Among 11 crystals of space group P2/m, one with a minimum direct gap of 1.331 eV, within 0.200 eV, is sought. The minimum direct gap is calculated for one candidate at a time at the PBE level with SIESTA 5.4.2. The volume per atom of each candidate, as known from earlier calculations, is listed in the following table.

```
candidate  volume per atom (Å³)
ZrSi3O8                   9.299
MgZn4CdO6                10.660
LaScF6                   15.293
LaYF6                    16.659
Mg4SiSnO8                10.418
LuYF6                    14.600
NaLiIr2O4                10.843
Zn4SiSnO8                10.591
Nb2O5                    14.134
LuScF6                   13.293
ZrHf3O8                  12.851
```

Among crystals of space group P2/m, a larger minimum direct gap has mostly been found together with a larger volume per atom in earlier work. The selection is guided accordingly. Calculation of the first candidate, MgZn4CdO6, gives 1.054 eV. The result lies below the target, and the next candidate is therefore ZrHf3O8, whose volume per atom is larger at 12.851 Å³. A value of 3.611 eV is obtained. The target is estimated at a volume per atom of about 10.897 Å³ by a straight line through the last two points, and NaLiIr2O4, with 10.843 Å³, is the closest remaining choice. It gives 1.399 eV. This result is within the tolerance, so this crystal was identified as the one sought.